The question is which of 10 crystals with the bcc structure has a density of states near the Fermi level of 0.389 states/eV per atom, within 0.060 states/eV per atom. The density of states near the Fermi level is calculated for one candidate at a time, with PW91 in GPAW 26.7.0.

The following table lists the volume per atom of the candidates. Each value is taken from earlier calculations.

```
candidate  volume per atom (Å³)
Nb                         18.0
Mo                         15.8
W                          16.1
Fe                         11.5
Ag                         17.9
V                          13.5
Cd                         23.2
Ni                         11.0
Ta                         18.3
Ru                         14.2
```

Among crystals with the bcc structure, a larger volume per atom mostly goes with a lower density of states near the Fermi level. Earlier results show this. We use it to choose the next candidate. The search begins with Ta, which gives 1.363 states/eV per atom. The value lies above the target. So the next candidate should have a larger volume per atom. We take Cd, whose volume per atom is 23.2 Å³. The result is 0.423 states/eV per atom. This crystal meets the target within the tolerance. No further candidates are needed.